We look for a crystal among 12 crystals that contain iridium whose density of states near the Fermi level is 0.468 states/eV per atom, to within 0.040 states/eV per atom. Each candidate is calculated in turn with r2SCAN, using GPAW. Before these calculations, all structures were relaxed with PBEsol. The mean atomic mass of each candidate is already known and is listed in the following table.

```
candidate     structure  mean atomic mass (u)
AlIr2W          Heusler                148.82
NiIr3Si2Ge2          Pm                104.60
CuIr2            P4/mmm                149.33
AlCoCuIr          F-43m                 85.42
ZrIr3        Cu3Au type                166.97
PtIr          CsCl type                193.65
Ti2Al3IrRu4        P4mm                 77.32
VIr3         Cu3Au type                156.90
Sc3IrC4            Immm                 46.89
NiIr2Ru            P3m1                136.05
IrW                Pmma                188.03
PtIr3Si3Ge           Pm                116.08
```

In earlier results for crystals that contain iridium, crystals with a higher mean atomic mass were mostly found to have a higher density of states near the Fermi level. This is taken into account when selecting the next candidate.

The search begins with Sc3IrC4. Its calculated density of states near the Fermi level is 0.277 states/eV per atom.

Since the value is too low, the next candidate is Ti2Al3IrRu4, with a higher mean atomic mass of 77.32 u. Its result is 0.453 states/eV per atom.

Since this is within the tolerance of the target, no further crystals need to be examined.